## Finding the biaxial strain in the (0001) plane that gives NaCoO2 (R-3m) a desired density

We want to find the biaxial strain in the (0001) plane at which NaCoO2 (R-3m) has a density of 5.15 g/cm³, to within 0.01 g/cm³, using PBEsol calculations in Quantum ESPRESSO. Calculations are available only at the following settings: -2, -1, 0, +1 and +2 %.

At 0 %, the first run gives 5.08 g/cm³. With the result too low, we can rely on a simple physical fact: stretching a crystal usually lowers its density. The setting that this suggests next is -1 %, and it gives 5.15 g/cm³. Since this agrees with 5.15 g/cm³ within the tolerance, the search is complete after two runs.